The task is to find which of 14 crystals that contain copper has an elastic constant C11 of 228 GPa, to within 7 GPa. The elastic constant C11 is calculated for one candidate at a time with SevenNet-l3i5 in SevenNet 0.13.0. The table below lists the volume per atom of every candidate, as obtained in earlier calculations.

```
candidate            volume per atom (Å³)
FeCu3 (P4/mmm)                       12.0
YCu (CsCl type)                      21.0
InCuF4 (R-3m)                        12.9
Al3NiCuPt (P4mm)                     13.4
NbCu2BiO6 (R-3)                      13.1
Co7Cu (P4/mmm)                       11.0
NbCo3Cu3Os (P-4m2)                   12.4
Co2NiCu (I4/mmm)                     11.1
Al3CuAg (P3m1)                       16.7
ZnCu2SiO4 (P-3m1)                    10.9
Zr3CuPd3Si2 (P-62m)                  16.8
Sr2Cu2SeSF2 (P4mm)                   17.9
ZnGaCu2 (P4/mmm)                     13.4
TaAl5CuW (P4/mmm)                    15.0
```

In crystals that contain copper, earlier calculations show the elastic constant C11 tending to be lower when the volume per atom is larger. Candidates are chosen with this in mind.

Starting with FeCu3, the elastic constant C11 comes out at 291 GPa. The value exceeds the target. We therefore moved to TaAl5CuW, whose volume per atom is larger at 15.0 Å³, and obtained 169 GPa. The value falls short of the target. We therefore moved to NbCo3Cu3Os, whose volume per atom is smaller at 12.4 Å³, and obtained 232 GPa. This is the crystal sought, and the search ends after three runs.